At which pressure does the volume per atom of Au2SiP2 (Cmcm) come to 19.680 Å³, within 0.050 Å³? The search answers this with PBE calculations in the unnamed code. Calculations are available only at 0, 1.5, 3 and 4.5 GPa.

The first run is at 0 GPa. It gives 20.019 Å³. A result that is too high calls for a change of setting. The change is chosen because pressure lowers the volume per atom. 1.5 GPa is taken next. It yields 19.668 Å³. This is within the tolerance. The search ends here.